### Which of the crystals that contain selenium has the wanted formation energy

This search goes through 15 crystals that contain selenium to find one with a formation energy of −1.3767 eV/atom within 0.0400 eV/atom. Candidates are calculated one by one using PET-MAD-S 1.6 in UPET. We already know the mean atomic mass of all candidates. Here it is:

```
candidate     structure  mean atomic mass (u)
ZrZnCu2Se3S          P1                    69
Sn2Pb3Te4Se          Cm                   145
MgZnSe2          P6_3mc                    62
NaNbSeS           P-6m2                    57
CdHgSeS            Pmm2                   106
Ti2SeS            P-6m2                    52
Zn6Cd2SeS7           Cm                    58
TiZnCu2Se4        I-42m                    70
Zn3HgSe4             Cm                    89
HfPb2Se4         I4/mmm                   130
LiAsSe2              Cc                    60
CdSnTeSe         P4/mmm                   109
ZnGeSeS            Pmm2                    62
Sn2Pb2TeSe2S     P4/mmm                   121
Zn2Cd2SeS3         P3m1                    66
```

We can use a trend from earlier results here. For crystals that contain selenium, those with a higher mean atomic mass mostly also have a higher formation energy.

1. We start with Zn6Cd2SeS7, which gives −0.9319 eV/atom.
2. Since the result is too high, the next candidate should have a lower mean atomic mass. We take Ti2SeS (52 u) and get −1.4181 eV/atom.
3. A linear estimate from the last two results points to a mean atomic mass of roughly 53 u. The closest candidate left is NaNbSeS, at 57 u, which gives −1.3211 eV/atom.

After three runs, the search ends without a match. Going by the results so far and the rule we used to choose candidates, the crystal we want should have a mean atomic mass between 52 u and 57 u, but none of the untried candidates falls in that range. The closest result was the one for Ti2SeS, at −1.4181 eV/atom.